## Worked exercise: finding the pressure that gives HfSn3Se8 (Pm-3m) a chosen lattice parameter a

The lattice parameter a of HfSn3Se8 (Pm-3m) depends on the pressure. We look for the pressure at which it equals 6.595 Å, within 0.010 Å. All runs use PET-MAD-S 1.6 in UPET. The allowed settings are 0, 2, 4 and 8 GPa, and no others.

A first calculation at 0 GPa yields 6.724 Å. The value so far is too high. We know that pressure usually shortens the lattice parameters. This tells us which side to search. The next setting is 2 GPa, and it gives 6.651 Å. A linear estimate from the last two runs gives about 3.5 GPa. The nearest setting we can use is 4 GPa. There the value is 6.589 Å. The value matches the target within the tolerance. The search is complete after three runs.